Calculations with PBE+D3(BJ) in GPAW were used to locate the pressure at which the density of GeSnTe2S2 (Pm) came to 6.23 g/cm³, within 0.04 g/cm³. Only the settings 0, 1.5, 3, 4.5 and 6 GPa were available for the calculations.

At 0 GPa, the initial run resulted in 5.64 g/cm³. The next step followed from the fact that pressure raises the density. Given that the value so far was too low, 3 GPa was evaluated and produced 6.22 g/cm³. With this value within the tolerance, the search ended.